## Search among crystals with the rock-salt structure for a target volume per atom

Among 15 crystals with the rock-salt structure, one with a volume per atom of 38.97 Å³, within 1.00 Å³, was sought. Each candidate was calculated in turn with LDA in VASP 6.6.1. The mean atomic mass of every candidate was already known and is listed below.

| candidate | mean atomic mass (u) |
|---|---|
| YZn | 77.1 |
| AlN | 20.5 |
| TiN | 30.9 |
| ZrS | 61.6 |
| BaTe | 132.5 |
| NaCl | 29.2 |
| MgS | 28.2 |
| KI | 83.0 |
| SrMg | 56.0 |
| NaH | 12.0 |
| KF | 29.0 |
| SrO | 51.8 |
| InPd | 110.6 |
| CoSi | 43.5 |
| NaB | 16.9 |

The choice of the next candidate was guided by earlier results for crystals with the rock-salt structure: in these, a higher mean atomic mass was mostly found together with a larger volume per atom.

The first candidate was NaB, with a volume per atom of 17.62 Å³. The result was below the target, and the next candidate was chosen with a higher mean atomic mass. This was KI (83.0 u), which gave 39.75 Å³. With this, the crystal matching 38.97 Å³ had been found, after two runs.